Problem: find a crystal among 11 crystals of space group Fmm2 with an effective electron mass of 0.056 mₑ, within 0.010 mₑ. Method: calculate the effective electron mass with PBEsol in VASP 6.6.1, candidate by candidate.

For each candidate the band gap is already known from earlier calculations:

| candidate | band gap (eV) |
|---|---|
| Cs2Tl2Br3Cl3 | 0.4 |
| Sr2Ca2Al6O13 | 3.6 |
| Al2In2As3P | 0.9 |
| Zr2HfSnSe2O6 | 1.3 |
| Cs2Al2Br3Cl3 | 1.3 |
| Al2GaIn5Sb2P6 | 0.3 |
| Al2GaIn5P8 | 1.2 |
| Cs2In2Br3Cl3 | 0.8 |
| Al2In2Sb3As | 0.4 |
| Cs2Ga2Br3Cl3 | 0.8 |
| ScAl3Ga4P8 | 1.5 |

Among crystals of space group Fmm2, a larger band gap mostly goes with a larger effective electron mass, according to earlier results. We use this to choose the next candidate.

Our first choice is Al2GaIn5P8, and its effective electron mass is 0.111 mₑ. To bring the value down, we pick a crystal whose band gap is smaller: Al2In2As3P, at 0.9 eV. The result is 0.075 mₑ. The value exceeds the target, which points to a crystal with a smaller band gap. Cs2In2Br3Cl3 has 0.8 eV, and its calculation gives 0.256 mₑ. Contrary to expectation, the result for Cs2In2Br3Cl3 lies further from the target. The band gap is only a rough guide, and we continue. Since the value is too high, we choose Al2GaIn5Sb2P6, whose band gap is smaller, at 0.3 eV. Its result is 0.063 mₑ. This is the crystal we were looking for, so the search ends here.